### Finding the strain along [110] under uniaxial stress that gives Ba2ZrTiO6 (P4/mmm) a chosen mean nearest-neighbour distance

For Ba2ZrTiO6 (P4/mmm) I look for the strain along [110] under uniaxial stress at which the mean nearest-neighbour distance comes to 2.187 Å, within 0.001 Å, using r2SCAN calculations in VASP 6.6.1. Keep in mind that the only settings I am able to compute are -1.5, 0, +1.5 and +3 %.

My first calculation is at 0 %. It gives 2.182 Å.

The value so far is too low. Since stretching a crystal usually moves its atoms apart, I move to +1.5 %, which gives 2.186 Å.

That meets the target 2.187 Å within the tolerance, and I stop.